At what pressure does the lattice parameter b of Ta3Nb4N7 (C2/m) come to 3.0734 Å, within a tolerance of 0.0008 Å? Calculations with LDA in SIESTA are used to find out. For this question the available runs cover 0, 1.5, 3 and 6 GPa only.

The opening run is made at 0 GPa and comes out at 3.0781 Å. The value so far is too high, and since pressure usually shortens the lattice parameters, the next setting to try is 1.5 GPa, which gives 3.0735 Å. This result lies within the tolerance, and the search ends.